One at a time, 11 crystals of two elements are calculated with AM05 in SIESTA 5.4.2 until one gives a mean nearest-neighbour distance of 1.7304 Å within 0.0400 Å. The table below lists the known mean atomic mass of every candidate.

```
candidate	mean atomic mass (u)
AlN (rock salt)	20
Ga3Pt2 (P-3m1)	120
TiO2 (Pbcn)	27
LaF3 (ReO3 type)	49
AlH3 (Fd-3m)	8
CuH (rock salt)	32
PbSe (NiAs type)	143
Li3N (P6/mmm)	9
InAg3 (Cu3Au type)	110
WMo (CsCl type)	140
SiSn (Imm2)	73
```

Within crystals of two elements, previous results link a higher mean atomic mass mostly to a larger mean nearest-neighbour distance. The next candidate is chosen with this in mind.

The calculation for Ga3Pt2 comes first and returns 2.5327 Å. Next is TiO2, whose mean atomic mass of 27 u is lower. Its result is 1.8696 Å. A lower mean atomic mass is needed, and AlH3 (8 u) is calculated next, returning 1.7455 Å. This crystal is the one sought, and the search ends after three runs.